### Target mean nearest-neighbour distance within a group of crystals that contain oxygen

This entry searches 10 crystals that contain oxygen for one with a mean nearest-neighbour distance of 1.36 Å, within 0.02 Å. Candidates are calculated one by one with PET-OMAD-S in UPET 0.3.1. The mean atomic mass of each candidate is already known:

| candidate | mean atomic mass (u) |
|---|---|
| BaSrHfTiO6 (F-43m) | 54.73 |
| Li3TaO4 (I-43m) | 33.22 |
| LiYO2 (P2_1/c) | 31.96 |
| CaSnB2O6 (R-3) | 27.64 |
| KYCuO3 (Imm2) | 39.92 |
| Ba2TiSnO6 (P4mm) | 53.72 |
| HfSnPb2O6 (Pmm2) | 80.76 |
| CO2 (C2/c) | 14.67 |
| WTeO6 (P4/mmm) | 50.93 |
| K2WO4 (C2/m) | 46.58 |

Earlier results for crystals that contain oxygen show that a higher mean atomic mass mostly goes with a larger mean nearest-neighbour distance. This guides the choice.

WTeO6 is calculated first. It gives 1.91 Å.

Too high. Next is a crystal with a lower mean atomic mass, CO2 at 14.67 u. Result: 1.37 Å.

This is the one that was looked for, with the target of 1.36 Å met.